# Determination of the thickness of a film with (001) faces yielding a specified density of states near the Fermi level for WSi2 (I4/mmm)

Calculations with PBE in FLEUR were used to find the thickness of a film with (001) faces at which WSi2 (I4/mmm) attains a density of states near the Fermi level of 1.12 states/eV per atom, within 0.04 states/eV per atom. The crystal structures had previously been relaxed with PBEsol. Results can be obtained at 3.9, 7.8, 11.7 and 15.6 Å, and at no other settings.

A first run was made at 15.6 Å and gave 0.36 states/eV per atom. With the first run placed at the end of the range and its value found to be too low, the settings on one side were excluded. The calculation at 11.7 Å followed and gave 0.49 states/eV per atom.

Continuing in the same direction, a run was made at 7.8 Å, which yielded 0.60 states/eV per atom. Since the last step approached the target without reaching it, the setting was moved further, to 3.9 Å, yielding 1.10 states/eV per atom. The target of 1.12 states/eV per atom was thus met within the tolerance, and no further runs were made.